The aim is to identify, among 10 crystals that contain nitrogen, one with a band gap of 0.25 eV within 0.03 eV. The candidates are calculated one after the other with PBE in FLEUR. The table below lists the known mean atomic mass of each candidate.

| candidate | mean atomic mass (u) |
|---|---|
| Ti8Al2C3N3 (P3m1) | 32.18 |
| InBN2 (P-4m2) | 38.41 |
| Y3GaN4 (P-43m) | 49.06 |
| Sb4N5 (I4/m) | 61.90 |
| Mg3CdN (Pm-3m) | 39.87 |
| Mg3Ga2N4 (C2/c) | 29.82 |
| Sn3N4 (I-43d) | 58.88 |
| Zr2HfTiN4 (Pmm2) | 58.10 |
| YSc2InN4 (R3m) | 43.71 |
| Sc4AlInN6 (Pmmm) | 33.81 |

Earlier results for crystals that contain nitrogen show that those with a higher mean atomic mass mostly have a smaller band gap. This is used to guide the choice of candidates. The calculation is first performed for Mg3Ga2N4, yielding a band gap of 1.40 eV. To lower the result, a crystal with a higher mean atomic mass is required, and Sn3N4, with 58.88 u, is selected. It gives 0.24 eV. The target of 0.25 eV is met within the tolerance, and the search among the crystals ends here.